Search among crystals that contain magnesium for a specified value of the minimum direct gap

Calculations with r2SCAN in VASP are used to find, among 14 crystals that contain magnesium, a crystal whose minimum direct gap equals 4.843 eV to within 0.200 eV. Only one candidate is calculated at a time. Earlier calculations provide the formation energy of every candidate, as summarised in the table below.

```
candidate       structure  formation energy (eV/atom)
MgBeCd2S4            P3m1                     -1.0126
MgHfIn2O6           P-3m1                     -2.4897
MgZn2Cd3O6           P31m                     -1.5784
MgZrO3                R3c                     -3.4487
MgZnSn4O10           Amm2                     -1.9434
MgV2O6               C2/m                     -2.6899
Ca2MgO3              Immm                     -3.0744
BaMg3Nb2Al2O12       I4mm                     -2.9034
KMgSb              P4/nmm                     -0.7407
MgCd2SeS2            Imm2                     -1.0427
MgPb2Te2Se         I4/mmm                     -0.6781
MgSiO3               C2/c                     -3.1069
Mg4As2S             P-6m2                     -0.8312
Mg3Zn5O8               Pm                     -2.1386
```

Candidates were chosen with reference to earlier results for crystals that contain magnesium, which show that a higher formation energy mostly goes with a smaller minimum direct gap.

For MgBeCd2S4, the first candidate, the minimum direct gap is calculated to be 2.243 eV. A crystal with a lower formation energy is required because the result lies below the target. MgV2O6, with a formation energy of -2.6899 eV/atom, is calculated next and gives 3.055 eV. As the value falls short of the target, a candidate with a lower formation energy is chosen, namely MgZrO3 (-3.4487 eV/atom), which yields 5.283 eV. Based on a straight line through the last two values, the target lies at a formation energy of approximately -3.2988 eV/atom. The closest candidate not yet calculated is MgSiO3, at -3.1069 eV/atom, and its result is 5.645 eV. Contrary to the expected trend, the value for MgSiO3 lies further from the target. This shows that the formation energy is not the only relevant factor, and further candidates are calculated. Since the value is too high, the search moves to a higher formation energy. For BaMg3Nb2Al2O12, with -2.9034 eV/atom, 1.296 eV is obtained. The straight line through the latest two results reaches the target near a formation energy of -3.0694 eV/atom. Ca2MgO3, whose formation energy of -3.0744 eV/atom is the closest of the remaining candidates, is calculated next and gives 4.979 eV. This crystal is thus the one sought, and no further candidates were calculated. In total, six runs were made.